The mean nearest-neighbour distance of TiSi (Cmmm) was calculated with VASP 6.6.1 at the PBEsol level for several values of the thickness of a film with (100) faces, until a value of 2.6185 Å was reached within 0.0030 Å. Only the settings 3.6, 7.3, 10.9 and 14.5 Å could be sampled in the calculations.

A first run at 14.5 Å gave 2.6095 Å. The first run was performed at an end of the range of settings and fell short of the target. The remaining candidates therefore lay on one side only, and the calculation was repeated with 10.9 Å, giving 2.6102 Å.

The direction of the last step was correct, but a larger change was needed. At 7.3 Å, a value of 2.6182 Å was found. The deviation from the target of 2.6185 Å is smaller than the tolerance, and the search was stopped at this point.